To identify which of 13 films that contain scandium has an ionisation energy of 8.587 eV, within 0.200 eV, candidates are calculated singly with r2SCAN in the unnamed plane-wave code. Values of band gap for all candidates are available from previous calculations:

```
candidate           crystal structure                     film  band gap (eV)
Sc2SeC(11-20)                     R3m                   11.4 Å            1.3
ScGaN2(10-10)                    R-3m                    4.5 Å            0.2
Sc4AlN5(100)                     I4/m                   13.9 Å            0.9
YSc2InN4(100)                   I-4m2                    4.6 Å            1.3
Sc6TeO12(10-11)                   R-3                   11.8 Å            3.5
Sc2O3(0001)                      R-3c                    7.2 Å            5.4
Sc2InCu3O6(11-20)                   –  10 Å, In at the surface            1.1
ScInN2(11-20)                    P3m1                    7.1 Å            1.6
NaLi2Sc3N3Cl3(010)                 Cm                   15.0 Å            3.2
ScVO4(001)                     I4_1/a                   10.6 Å            2.8
ScIn2Cu3O6(010)                  C2/m                    9.8 Å            0.9
Y4ScAs5(100)                     I4/m                    9.0 Å            0.2
Sc2AlInN4(11-20)                 R-3m                    4.7 Å            0.7
```

The choice of candidates follows a trend seen in earlier results for films that contain scandium, where a larger band gap mostly goes with a higher ionisation energy.

The calculation for YSc2InN4(100), chosen first, gives an ionisation energy of 3.648 eV.

This is below the target, so the next candidate has a larger band gap: Sc2O3(0001), with a band gap of 5.4 eV. It gives 8.723 eV.

This matches the target within the tolerance, so this crystal is the one sought.